Our target is a minimum direct gap of 1.094 eV for W2Se3S (P3m1), with a tolerance of 0.005 eV. The setting we vary is the strain along [1-100] under uniaxial stress, and each run uses rVV10 in Quantum ESPRESSO 7.5. In this workflow the setting can take the values -0.75, 0, +0.75 and +1.5 % and nothing in between.

The first run, at -0.75 %, gives 1.204 eV. With the first result too high and the first setting already at the edge of the range, there is only one direction left to search. Running 0 % next gives 1.168 eV.

The linear estimate from the last two runs is about +1.54 %, so the next run is at +1.5 %, the nearest available setting. It gives 1.097 eV. Since this is close enough to 1.094 eV, within the tolerance, no further runs are needed. The search took three runs in total.